Calculations with PET-OMat-S in UPET, done one candidate at a time, were used to find which of 12 crystals that contain lithium has a mean nearest-neighbour distance of 2.81 Å, within 0.04 Å.

The mean atomic mass of each candidate is already known:

```
candidate     structure  mean atomic mass (u)
Li7SbO6              R3                    19
Li2Cd2PN            R3m                    47
Na3LiI4            R-3m                    73
Cs2LiSbI6         Fm-3m                   116
Li9Si4         P6_3/mmc                    13
KLiTiN2           P-4m2                    24
LiBeBi           P4/nmm                    75
Li4InAuSn2         R-3m                    72
Li6InAuS4           R-3                    40
Li2Cd2Pd7Pt5      I-42m                   122
Li9Al4             C2/m                    13
LiTa3             Pm-3n                   137
```

In crystals that contain lithium, the mean atomic mass and mean nearest-neighbour distance have mostly moved together in earlier results: a higher mean atomic mass, a larger mean nearest-neighbour distance. That is used to pick the next candidate.

1. I started with Cs2LiSbI6. Result: 3.28 Å.
2. Since the value is too high, a lower mean atomic mass is needed. Li4InAuSn2, with 72 u, gives 2.80 Å.

That is close enough to 2.81 Å to be within the tolerance, so this crystal is the one sought.